Candidates from crystals that contain bismuth with a prescribed density

Which of 9 crystals that contain bismuth has a density of 10.1 g/cm³ within 0.2 g/cm³? To answer this, candidates were calculated one after another using PBE+D3(BJ) as implemented in CP2K.

The following table gives the known mean atomic mass for every candidate.

```
candidate            mean atomic mass (u)
LiBiH4O4 (P2/m)                        28
Cs2TlBiBr6 (Fm-3m)                    116
Bi2Sb2Te3Se3 (C2/m)                   128
Bi4S4ICl3 (Pm)                        100
Sr3BiAs (Pm-3m)                       109
AgAu2Bi (P-6m2)                       178
BiSb (R3m)                            165
AlInBi2 (P-4m2)                       140
In3Bi (Fm-3m)                         138
```

Previous results for crystals that contain bismuth show a general tendency for the density to be higher when the mean atomic mass is higher, and candidates were chosen with this in mind.

For Sr3BiAs, taken first, the result is 4.6 g/cm³. The value lies below the target. The next candidate, BiSb, has a higher mean atomic mass of 165 u and yields 8.3 g/cm³. Being below the target, this result points to a higher mean atomic mass. AgAu2Bi, with 178 u, was therefore calculated next and gives 12.9 g/cm³. After three runs, the search was stopped without a match. On the basis of the results obtained and the rule used to guide the search, the crystal sought should have a mean atomic mass between 165 u and 178 u, but none of the untried candidates falls within this range. The closest value found was that of BiSb, at 8.3 g/cm³.